Which biaxial strain in the (001) plane brings the density of TiMoP (Pmn2_1) to 6.818 g/cm³? We accept results within 0.020 g/cm³. Each run is done with Quantum ESPRESSO at the PBEsol level. Runs are only possible at -1.2, 0, +1.2 and +2.4 %.

At 0 %, the first calculation gives 6.917 g/cm³. The search stands at a value that is too high. It is known that stretching a crystal usually lowers its density. Following that, the next setting is +2.4 %. It gives 6.706 g/cm³. Drawing a straight line through the last two results gives about +1.1 %. The next run is at +1.2 %, the nearest option. The result is 6.811 g/cm³. That is close enough to 6.818 g/cm³. We stop after three runs.

Here is the full list of runs. The order is the order in which they were made.

| strain (%) | density (g/cm³) |
|---|---|
| 0 | 6.917 |
| 2.4 | 6.706 |
| 1.2 | 6.811 |